Refractive index among crystals that contain iodine

We looked for a crystal among 12 crystals that contain iodine whose refractive index is 2.43, with a tolerance of 0.02. Each candidate was calculated in turn with PBEsol in VASP 6.6.1. Earlier calculations give us the band gap of each candidate, listed in the following table.

| candidate | band gap (eV) |
|---|---|
| Rb4I3Br (Pm-3m) | 3.851 |
| Ca2SbI (P3m1) | 1.548 |
| Ba2NaIO6 (Fm-3m) | 2.451 |
| Cs2HfI6 (Fm-3m) | 2.009 |
| NaIO3 (P2_13) | 3.797 |
| Cs2Mg2I3Br3 (P-6m2) | 3.485 |
| Li4IN (R-3m) | 1.632 |
| Li5AgI6 (P31m) | 3.445 |
| Na3LiI4 (Pm-3m) | 3.687 |
| K4HI3 (Pm-3m) | 2.974 |
| K2IBrO6 (R3m) | 2.801 |
| Cs2NaScI6 (Fm-3m) | 2.212 |

For crystals that contain iodine, a larger band gap usually goes along with a lower refractive index, based on earlier results. This helped us choose the next candidate.

For Cs2NaScI6, our first candidate, we get a refractive index of 2.01. This is lower than we want, so we went to Li4IN, whose band gap of 1.632 eV is smaller. We get 2.25. The result is too low. Ca2SbI, with a band gap of 1.548 eV, is a candidate with a smaller band gap, and it gives 2.44. This crystal fits the target of 2.43, and the search ends after three runs.